The aim is to locate the biaxial strain in the (001) plane for which Hf2Sn2SeS7 (P1) has a volume per atom of 20.46 Å³, accurate to 0.02 Å³, and VASP calculations at the PBEsol level serve this purpose. Because runs can be performed only at 0, +0.5, +1 and +1.5 %, the discussion that follows is confined to these settings.

Starting at 0 %, one obtains 20.21 Å³. The result so far was too low, and since stretching a crystal usually gives it more volume, the next run used +0.5 %, which gave 20.33 Å³. Linear estimation from the two most recent results places the target near +1.04 %. The closest setting on offer is +1 %, where the result is 20.45 Å³. As this result falls within the tolerance around the target of 20.46 Å³, the search stopped at this point.

The runs described above are collected in the following table in the order in which they were carried out.

```json
[
  {"strain (%)": 0, "volume per atom (Å³)": 20.21},
  {"strain (%)": 0.5, "volume per atom (Å³)": 20.33},
  {"strain (%)": 1, "volume per atom (Å³)": 20.45}
]
```